Goal: find which of 12 crystals that contain aluminium has a formation energy of -1.234 eV/atom, within 0.100 eV/atom. We calculate the formation energy one candidate at a time with SevenNet-0 in SevenNet.

For each candidate, the volume per atom is already known from earlier calculations. The table collects these values.

| candidate | structure | volume per atom (Å³) |
|---|---|---|
| AlGaIn2Sb4 | P3m1 | 33.270 |
| NbAl4C4 | P-3m1 | 11.610 |
| Zn3AlAg3Sn | Pm | 18.253 |
| AlIn2As3 | P3m1 | 27.544 |
| Sc7AlN8 | C2/m | 11.091 |
| RbAlO2 | Pna2_1 | 16.160 |
| AlGaBSb3 | P3m1 | 25.234 |
| Al2FeRu | P4/mmm | 12.851 |
| Mn2AlSb | P2_1 | 14.997 |
| GaAl3N4 | Cc | 10.885 |
| La2AlGaO6 | C2/m | 11.655 |
| Al4CuRu | P4/nmm | 16.790 |

Earlier results for crystals that contain aluminium show that those with a larger volume per atom mostly have a higher formation energy. This guides the choice of candidates. First candidate: Al2FeRu. Its formation energy comes out at -0.542 eV/atom. Since the value is too high, we try GaAl3N4, which has a smaller volume per atom (10.885 Å³). Result: -1.225 eV/atom. The result meets the target of -1.234 eV/atom, so this crystal is the answer.